Among 9 films that contain lead, which one has an electron affinity of 3.6 eV (within 0.1 eV)? We compute candidates singly with PBEsol in VASP 6.6.1. Earlier calculations give the band gap of each candidate, as the following table lists.

| candidate | crystal structure | film | band gap (eV) |
|---|---|---|---|
| BaPbO3(100) | I4/mcm | 6.0 Å | 0.9 |
| CaPbTeSe(11-20) | – | 9 Å, Se at the surface | 1.5 |
| PbO2(110) | rutile | 7.1 Å | 0.4 |
| Pb2TeSe(110) | P4mm | 9.5 Å | 0.4 |
| Sn2PbSe3(11-20) | P-3m1 | 8.5 Å | 0.7 |
| Pb5Te2Se3(100) | C2/m | 6.4 Å | 0.8 |
| Sn2PbS3(11-20) | P-3m1 | 4.1 Å | 1.4 |
| PbSe(110) | rock salt | 4.4 Å | 1.5 |
| PbTe(110) | rock salt | 11.4 Å | 0.2 |

Earlier results for films that contain lead show that those with a larger band gap mostly have a smaller electron affinity. We use this to guide the choice. First we compute CaPbTeSe(11-20) and find an electron affinity of 3.1 eV. We need a smaller band gap and take BaPbO3(100), with 0.9 eV. It returns 4.6 eV. A linear estimate from the last two results suggests a band gap of roughly 1.3 eV. The closest remaining candidate is Sn2PbS3(11-20) (1.4 eV), which yields 3.4 eV. We now compare the remaining candidates with the range that the search rule and the results define: a band gap between 0.9 eV and 1.4 eV. None of them lies inside it, and the search closes here. The nearest value so far is 3.4 eV, for Sn2PbS3(11-20).